Which of these 9 crystals of space group P3m1 that contain nitrogen has a formation energy of -0.26 eV/atom, within 0.04 eV/atom? We calculate the formation energy one candidate at a time, using rVV10 in VASP.

Earlier calculations give the mean nearest-neighbour distance of each candidate:

| candidate | mean nearest-neighbour distance (Å) |
|---|---|
| ZrNb2WN4 | 2.22 |
| ZrHfNb2N4 | 2.26 |
| ZrTaNb2N4 | 2.24 |
| Al2PN | 2.04 |
| Ga2PN | 2.10 |
| B2PN | 1.71 |
| TaNbN | 2.20 |
| AlGaSbN | 2.14 |
| ZrNb2VN4 | 2.20 |

Earlier results for crystals of space group P3m1 that contain nitrogen show that a larger mean nearest-neighbour distance mostly goes with a lower formation energy. This guides the choice. Run 1 is TaNbN. The formation energy comes out at -0.79 eV/atom. Below target. Next candidate: Al2PN, whose mean nearest-neighbour distance is smaller at 2.04 Å. Result: -0.76 eV/atom. Too low. We choose B2PN, with a smaller mean nearest-neighbour distance of 1.71 Å. It gives -0.27 eV/atom. The target was -0.26 eV/atom. This crystal meets it, so the search stops.